## Target mean nearest-neighbour distance: a search among crystals that contain copper

The task is to find a crystal with a mean nearest-neighbour distance of 2.591 Å, within 0.020 Å, among 9 crystals that contain copper. Calculations run one by one with PET-OMat-S in UPET. Known mean atomic mass of each candidate:

<table>
<tr><th>candidate</th><th>mean atomic mass (u)</th></tr>
<tr><td>Al4CuPt (Cmme)</td><td>61</td></tr>
<tr><td>Al8Cu3Pt (C222)</td><td>50</td></tr>
<tr><td>Cu2GeAsP (P4mm)</td><td>61</td></tr>
<tr><td>Al2Cu3Pt3 (R-3m)</td><td>104</td></tr>
<tr><td>Cu3Ge (Cu3Au type)</td><td>66</td></tr>
<tr><td>CuAg2Sb (Pmn2_1)</td><td>100</td></tr>
<tr><td>Al3CoCu2 (P4/mmm)</td><td>44</td></tr>
<tr><td>Sc2Cu3Ru3C2 (P-4m2)</td><td>61</td></tr>
<tr><td>InCuC2O6 (R-3)</td><td>30</td></tr>
</table>

Guide for this search: among crystals that contain copper, those with a higher mean atomic mass mostly have a larger mean nearest-neighbour distance. This comes from earlier results.

Starting candidate: Al8Cu3Pt, with 2.563 Å. Too low. So the next pick has a higher mean atomic mass. Al4CuPt, with 61 u, gives 2.592 Å. This crystal fits. The search is complete after two runs.